# Candidates among crystals of space group C222 for a specified lattice parameter c

Using PW91 in GPAW, I calculate the lattice parameter c of one candidate at a time, looking among 9 crystals of space group C222 for a value of 6.4484 Å within 0.0300 Å.

For guidance, here is the mean atomic mass of each candidate, known beforehand.

| candidate | mean atomic mass (u) |
|---|---|
| TiTa2Si6 | 64.3 |
| TiNb2Si6 | 44.7 |
| TiMo2Si6 | 45.4 |
| TiV2Si6 | 35.4 |
| TiSi2O6 | 22.2 |
| Hf2TiSi6 | 63.7 |
| Si2CO6 | 18.2 |
| Si2SnO6 | 30.1 |
| HfSi2O6 | 36.7 |

I rely on a trend from earlier results for crystals of space group C222: those whose mean atomic mass is higher mostly have a lattice parameter c that is larger.

I start with TiMo2Si6, which gives 6.5046 Å. Too high. I pick TiNb2Si6, with a lower mean atomic mass of 44.7 u, and get 6.6131 Å. Contrary to the rule of thumb, the result for TiNb2Si6 drifted away from the target. The mean atomic mass is not the only factor. As the value exceeds the target, the next candidate should have a lower mean atomic mass. This is TiV2Si6, at 35.4 u, which gives 6.4426 Å. This crystal fits the requirement. Search complete.